**On the pressure required for a specified band gap in SnC (zinc blende)**

At which pressure does the band gap of SnC (zinc blende) come to 1.6 eV, within a tolerance of 0.1 eV? Calculations with mBJ, carried out in VASP, are used to answer this. Structural relaxation had been carried out beforehand with PBE, and the resulting structures were used without further change. Runs were possible at 0, 4, 8 and 12 GPa only, and the discussion below is confined to these settings.

The search begins at 0 GPa, where the result is 1.1 eV. An extreme setting was chosen for the first run, and the result falls short of the target. Consequently the search is confined to one side of the range. The next run, at 8 GPa, returns 1.4 eV. A straight line through the last two results reaches the target at about 13.3 GPa. The nearest available setting is 12 GPa, which gives 1.6 eV. With this result, the target of 1.6 eV is met within the tolerance, and the search concludes after three runs.